Searching crystals that contain oxygen for a target refractive index

Among 11 crystals that contain oxygen, one with a refractive index of 2.37 (tolerance 0.04) is sought. Each candidate is calculated separately, PBEsol in VASP 6.6.1.

The table lists the minimum direct gap of each candidate, taken from earlier calculations.

| candidate | minimum direct gap (eV) |
|---|---|
| HfGe3O8 (Cmmm) | 1.87 |
| ScAgO2 (I4_1/amd) | 1.95 |
| MgSiO3 (R32) | 5.28 |
| LaYAl2O6 (Imm2) | 4.10 |
| Ca3ZrTi2O9 (P-3m1) | 2.41 |
| AlPO4 (I-4) | 5.74 |
| SiO2 (C2) | 5.73 |
| ZrGeO4 (Pc) | 3.55 |
| Na2TaNbO6 (R-3) | 2.32 |
| GeO2 (P6_322) | 3.40 |
| Mg2SiO4 (Pnma) | 4.71 |

In earlier results for crystals that contain oxygen, minimum direct gap and refractive index mostly move in opposite directions: a larger minimum direct gap goes with a lower refractive index. The next candidate is chosen on that basis.

Starting with Mg2SiO4: 1.69.

Below target. Next is Na2TaNbO6, with a smaller minimum direct gap of 2.32 eV: 2.40.

This crystal is the one that was looked for, and the search ends.